## Biaxial strain in the (100) plane as a control on the density of VWC2 (Pmm2)

At which biaxial strain in the (100) plane does the density of VWC2 (Pmm2) come to 11.299 g/cm³, within 0.020 g/cm³? Calculations with r2SCAN in VASP are used to answer this. The available settings were limited to -2.25, -1.5, -0.75 and 0 %.

The first run, at 0 %, gives 10.901 g/cm³. With the value too low, the choice of the next setting follows from the fact that stretching a crystal usually lowers its density. It is -0.75 %, with a result of 11.031 g/cm³. Drawing a straight line through the last two results puts the target at about -2.30 %. Of the available settings, -2.25 % is nearest, and it gives 11.296 g/cm³. This is within the tolerance, and the search ends after three runs.